Among 15 crystals of space group Pa-3, a crystal with a volume per atom of 20.638 Å³, within 0.300 Å³, was sought by calculating the volume per atom of one candidate after another with PET-OMAD-S in UPET.

Each candidate's mean atomic mass, which is known in advance, appears in the following table.

```
candidate,mean atomic mass (u)
MgSe2,61
CuS2,43
SiP2,30
RhS2,56
RhTe2,119
CdS2,59
ReTe2,147
PdS2,57
OsSe2,116
FeTe2,104
LiSb2,83
RhSe2,87
ZnSe2,74
GaSb,96
PtAs2,115
```

The choice was guided by earlier results for crystals of space group Pa-3, in which a higher mean atomic mass usually accompanied a larger volume per atom.

1. The search begins with SiP2, which gives 15.301 Å³.
2. The value being too low, the search turns to LiSb2, which has a higher mean atomic mass (83 u). Its calculated value is 22.907 Å³.
3. The straight line connecting the two most recent results reaches the target at a mean atomic mass of about 67 u, so MgSe2, with 61 u, is calculated next. It gives 22.060 Å³.
4. As the value is above the target, CuS2 is chosen next for its lower mean atomic mass of 43 u, and it gives 15.476 Å³.
5. From the last two results, a linear estimate points to a mean atomic mass of about 57 u. Among the crystals not yet calculated, PdS2 lies nearest, at 57 u, and gives 16.767 Å³.
6. As the value is below the target, CdS2 is chosen next for its higher mean atomic mass of 59 u, and it gives 20.665 Å³.

Its result meets the target of 20.638 Å³ within the tolerance, which identifies it as the crystal sought.